## Finding a crystal with a given change in volume per atom among bismuth-doped crystals

Using PBE+D3(BJ) in VASP 6.6.1, we look for a crystal with a change in volume per atom of 1.63 %, within 0.20 %, among 11 bismuth-doped crystals. The candidates are calculated one by one.

The following table shows the distance to the site's neighbours for all candidates, known from earlier calculations.

\begin{tabular}{lrrr}
\hline
candidate & crystal structure & defect & mean distance to neighbours (Å) \\
\hline
TaMoTeS3 & P3m1 & Bi-doped, cell of 24 atoms & 2.6935 \\
ZrPdWS6 & Cm & Bi-doped, cell of 27 atoms & 2.9586 \\
NbTeS & P-6m2 & Bi-doped, cell of 24 atoms & 2.9214 \\
ZrSn3Se4S4 & P3m1 & Bi-doped, cell of 36 atoms & 3.0261 \\
TaMoS4 & P-3m1 & Bi-doped, cell of 36 atoms & 3.0076 \\
WMoSe4 & P-3m1 & Bi-doped, cell of 36 atoms & 2.8810 \\
NbMoSe4 & P-6m2 & Bi-doped, cell of 24 atoms & 2.7830 \\
VMoSe2S2 & P3m1 & Bi-doped, cell of 24 atoms & 2.6905 \\
WMoSe2S2 & P-6m2 & Bi-doped, cell of 24 atoms & 2.6420 \\
Sn2SeS3 & Pmc2\_1 & Bi-doped, cell of 24 atoms & 3.0732 \\
TaWMo2Se8 & P3m1 & Bi-doped, cell of 36 atoms & 3.0249 \\
\hline
\end{tabular}

Earlier results tell us something useful here: among bismuth-doped crystals, the change in volume per atom is mostly smaller when the distance to the site's neighbours is larger. The choice of candidates follows this trend.

For Bi-doped Sn2SeS3, our first candidate, the calculation gives 1.26 %. Too low. Next is Bi-doped ZrSn3Se4S4, whose distance to the site's neighbours is smaller, at 3.0261 Å. Its result is 1.69 %. That meets the target of 1.63 % within the tolerance, so this is the crystal we wanted.